Which of 15 crystals of space group Imm2 has an effective electron mass of 0.228 mₑ, within 0.030 mₑ? To answer this, the candidates are calculated one at a time with PBE in GPAW. All structures had first been relaxed with PBEsol.

Earlier calculations give the minimum direct gap for every candidate. They are listed below.

| candidate | minimum direct gap (eV) |
|---|---|
| Ga5As3P2 | 1.04 |
| Al2Ga3N5 | 2.69 |
| BaSrCdO3 | 0.88 |
| MgCd2Se3 | 1.23 |
| GaB2Sb2As | 1.19 |
| Al2Ga3As5 | 1.06 |
| CaSi6N8 | 3.58 |
| Ga2InAs2P | 0.39 |
| AlIn2AsP2 | 1.07 |
| Ge2N2O | 3.16 |
| Al3SbAs2 | 1.09 |
| Mg3TeSeS | 2.13 |
| SrTi2PbO6 | 2.24 |
| MgZn2Se3 | 1.74 |
| AlGaTlP3 | 0.95 |

The choice is guided by earlier results. For crystals of space group Imm2, those with a larger minimum direct gap mostly show a larger effective electron mass.

The search begins with Ga5As3P2, which gives 0.065 mₑ.

This falls short of the target. The next crystal, MgCd2Se3, has a larger minimum direct gap of 1.23 eV. Its result is 0.118 mₑ.

This is too low. So the next candidate should have a larger minimum direct gap. It is MgZn2Se3, with a minimum direct gap of 1.74 eV. It gives 0.133 mₑ.

Since this is too low, Mg3TeSeS is chosen next. Its minimum direct gap, 2.13 eV, is larger. It gives 0.224 mₑ.

This is the crystal that was looked for. The search ends here.